### The maximum gap near the Fermi level of point defects in crystals that contain zinc and a search for a target value

We search 8 point defects in crystals that contain zinc for one with a maximum gap near the Fermi level of 1.099 eV. A deviation of up to 0.040 eV is accepted. Each candidate is calculated in turn with r2SCAN in VASP. The following table lists the distance to the site's neighbours of the candidates. Each value is taken from earlier calculations.

```
candidate   crystal structure                      defect  mean distance to neighbours (Å)
Ba2ZnGe2O7            P-42_1m  Al-doped, cell of 24 atoms                             1.76
Zn2SiSnN4                  Pc                    12.5% Al                             1.91
BaZnSO                   Cmcm                    12.5% In                             2.14
Zn2TeSe                   R3m   I-doped, cell of 28 atoms                             2.88
Zn5CdTe6                   Cm                      10% Li                             2.67
InGaZnO4                  R3m  Sc-doped, cell of 28 atoms                             2.15
ZnHgSeS                  Pmm2  In-doped, cell of 32 atoms                             2.57
ZnSnO3                    R3c  Si-doped, cell of 40 atoms                             1.85
```

Within point defects in crystals that contain zinc, crystals with a larger distance to the site's neighbours mostly show a smaller maximum gap near the Fermi level. This comes from earlier results. It guides which candidate we try. The first candidate is Zn5CdTe6 with 10% Li. Its maximum gap near the Fermi level comes out at 1.638 eV. The result is too high. The search moves to a larger distance to the site's neighbours. The next candidate is I-doped Zn2TeSe, at 2.88 Å. It yields 1.109 eV. This crystal meets the target within the tolerance. No further candidates are needed.